Which of 12 crystals of space group R-3m that contain nitrogen has a density of 3.75 g/cm³, within 0.20 g/cm³? The density is calculated for one candidate at a time with PBE in VASP 6.6.1.

Below, the mean atomic mass is listed for each candidate. These values are already known.

| candidate | mean atomic mass (u) |
|---|---|
| AlN | 20.5 |
| Mn2SbN3 | 45.6 |
| Al4N3 | 21.4 |
| B3N2 | 12.1 |
| CaZr3N2 | 57.0 |
| BeHN2 | 9.5 |
| NbN2 | 40.3 |
| Y2AlN3 | 41.1 |
| Al3N4 | 19.6 |
| HfB3N | 45.0 |
| Si2N | 23.4 |
| Hf2NO | 96.7 |

Previous work on crystals of space group R-3m that contain nitrogen shows that their mean atomic masses and densities mostly increase together, which guides the selection.

The calculation for BeHN2, the first candidate, gives 2.59 g/cm³. To raise the result, we choose Al3N4, whose mean atomic mass of 19.6 u is higher. The calculation gives 3.50 g/cm³. The result is below the target. We turn to Al4N3, whose mean atomic mass is higher at 21.4 u, and obtain 3.73 g/cm³. Al4N3 meets the target with 3.73 g/cm³, after three runs.